The aim is to identify, among 10 crystals that contain manganese, a crystal with a maximum atomic spin moment within 0.1 μB of 3.9 μB. The maximum atomic spin moment is obtained with PBEsol in VASP 6.6.1 for a single candidate at a time.

Previous calculations have established the volume per atom of all candidates. The values are collected in the table that follows.

| candidate | structure | volume per atom (Å³) |
|---|---|---|
| Mn3GeC | Pm-3m | 10.51 |
| MnCo2Ni5 | Cmmm | 10.58 |
| Ti2V2Mn2FeCo | P4mm | 11.95 |
| MnFeCo | Cmmm | 10.83 |
| Mn3Se2S | C2/m | 17.66 |
| CaMn2Te3 | P-3m1 | 25.58 |
| MnCoNi3Pt3 | P4mm | 12.58 |
| Mn2NiPd3Ge3 | Amm2 | 13.96 |
| Mn3Pd | P-6m2 | 11.53 |
| MnFeCoSn | F-43m | 12.71 |

For crystals that contain manganese, previous results indicate that the maximum atomic spin moment is mostly larger where the volume per atom is larger. The choice of the next candidate is based on this trend.

The first candidate is MnFeCo, for which the maximum atomic spin moment comes out as 2.4 μB. Being too low, this result points to a crystal with a larger volume per atom. The choice falls on Mn3Se2S (17.66 Å³), which yields 4.1 μB. As the result exceeds the target, the next candidate should have a smaller volume per atom. Mn2NiPd3Ge3, with 13.96 Å³, gives 3.4 μB. The search is concluded with a negative result. According to the results so far and the rule applied, the volume per atom of the sought crystal ought to lie in the interval from 13.96 Å³ to 17.66 Å³. Every untried candidate lies outside it. The closest value recorded is 4.1 μB, for Mn3Se2S.